I looked for a crystal among 13 crystals that contain titanium whose formation energy is -3.398 eV/atom, allowing 0.100 eV/atom either way, using LDA in SIESTA on one candidate at a time. The mean atomic mass is already known for every candidate and is listed below.

| candidate | mean atomic mass (u) |
|---|---|
| Ti2CuW3 (C2) | 118.47 |
| HfTiTe2Se2 (P2/m) | 106.58 |
| TiPt (CsCl type) | 121.47 |
| Ti2O3 (R-3c) | 28.75 |
| TiVW (Imma) | 94.22 |
| TiWO5 (I4mm) | 44.53 |
| KTiSeO (Pmm2) | 45.48 |
| HfTiSe4 (Cmmm) | 90.37 |
| Ti4Al2BiSb (Pmm2) | 72.02 |
| Zr2TiTaSi4 (Pmm2) | 65.45 |
| TiTaW2 (P4/mmm) | 149.12 |
| Ti2CuIr (P2_1/m) | 87.88 |
| Ti2PdPtSiGe (P-4m2) | 82.99 |

In earlier results for crystals that contain titanium, the mean atomic mass and the formation energy mostly rise together, with a higher mean atomic mass usually meaning a higher formation energy. This guides my choice. The first run, on HfTiSe4, gives -1.114 eV/atom. That is too high, so I take a crystal with a lower mean atomic mass: Ti2O3, with 28.75 u. It gives -3.438 eV/atom. I stopped here, since this crystal fits the target of -3.398 eV/atom.